### Tuning the band gap of Zr3HfO8 (P-4m2) through the biaxial strain in the (001) plane

To find the biaxial strain in the (001) plane at which Zr3HfO8 (P-4m2) attains a band gap of 5.93 eV, within 0.01 eV, we performed a series of HSE06 calculations with VASP. Prior to these calculations, the crystal structures were relaxed with PBEsol. Since runs are possible only at -2.4, -1.6, -0.8 and 0 %, the answer is restricted to these values.

We began at 0 %, where the calculation yields 5.82 eV. The opening run used an extreme setting and fell short of the target. This left settings on only one side to test, so -0.8 % was tried next and yielded 5.88 eV.

The straight line defined by the last two results crosses the target at approximately -1.47 %, so the next run was made at -1.6 %, the nearest available setting. It yields 5.92 eV. This value lies within the tolerance, so the search was complete after three runs.